### Biaxial strain in the (0001) plane and the band gap of Zr3SeS5 (R3)

We search for the biaxial strain in the (0001) plane that brings the band gap of Zr3SeS5 (R3) to 1.549 eV within 0.009 eV, using HSE06+D3 in VASP. The setup permits calculations at -1, -0.5, 0, +0.5 and +1 % and at no other settings.

At +0.5 %, the first run yields 1.699 eV. Too high. Since one point does not fix the direction, a second run at 0 % follows and yields 1.682 eV. The step helps but does not reach the target. The next run, at −0.5 %, gives 1.631 eV. The linear estimate from the last two runs puts the target near −1.30 %. We run the closest setting, −1 %, and get 1.555 eV. This is close enough to 1.549 eV to meet the tolerance, so no further runs follow.